Target: a mean nearest-neighbour distance of 2.9634 Å, within 0.0400 Å. Candidates: 13 crystals of two elements. Each is calculated with PET-OMat-S in UPET 0.3.1, one at a time.

The table below gives the known mean atomic mass for each candidate.

```
candidate,structure,mean atomic mass (u)
Al2Se3,P6_1,58.2
ZnGa2,P4/mmm,68.3
NiRu,P4/mmm,79.9
VO2,P2_1/c,27.6
SiO2,P6_3/mmc,20.0
Ge3N4,P31c,39.1
Ag3Pd,Cmmm,107.5
FePt,R-3m,125.5
BP,WC type,20.9
CoMo3,R-3m,86.7
Nb7Ru,I4/mmm,93.9
AgTe,NiAs type,117.7
Si3Sn,P-4m2,50.7
```

The choice is guided by earlier results for crystals of two elements. In these, the mean nearest-neighbour distance is mostly larger where the mean atomic mass is higher. The search begins with Al2Se3. The calculated mean nearest-neighbour distance is 2.4087 Å. The value is below the target, so we pick a higher mean atomic mass. Ag3Pd has 107.5 u and gives 2.8787 Å. A linear estimate from the last two results gives a mean atomic mass of about 116.4 u. The closest remaining candidate is AgTe (117.7 u), which gives 2.9577 Å. This is the crystal sought. The search ends after three runs.